### A crystal with the wanted band gap among crystals that contain indium

The aim is to find, among 8 crystals that contain indium, one with a band gap of 1.8 eV, within 0.1 eV. We calculate the band gap for one candidate at a time with r2SCAN+rVV10 in the unnamed plane-wave code.

The table below gives the known mean atomic mass of each candidate.

```json
[
  {"candidate": "InSe", "structure": "P6_3/mmc", "mean atomic mass (u)": 96.90},
  {"candidate": "In2O3", "structure": "corundum", "mean atomic mass (u)": 55.53},
  {"candidate": "In3Se", "structure": "Cu3Au type", "mean atomic mass (u)": 105.86},
  {"candidate": "In2Se3", "structure": "P-3m1", "mean atomic mass (u)": 93.31},
  {"candidate": "InSb", "structure": "Fm-3m", "mean atomic mass (u)": 118.29},
  {"candidate": "CdIn2O4", "structure": "Fd-3m", "mean atomic mass (u)": 58.01},
  {"candidate": "InP", "structure": "zinc blende", "mean atomic mass (u)": 72.90},
  {"candidate": "InSe", "structure": "P-6m2", "mean atomic mass (u)": 96.90}
]
```

For crystals that contain indium, earlier results point to a rule: a higher mean atomic mass usually means a smaller band gap. That guides the choice of candidates.

The first candidate is InSe (P6_3/mmc), with a band gap of 0.8 eV. That is too low, so next comes a crystal with a lower mean atomic mass: CdIn2O4, at 58.01 u. It gives 1.6 eV. Since that is too low, we pick In2O3, whose mean atomic mass is lower at 55.53 u. Its result is 1.8 eV. So this is the crystal we were looking for.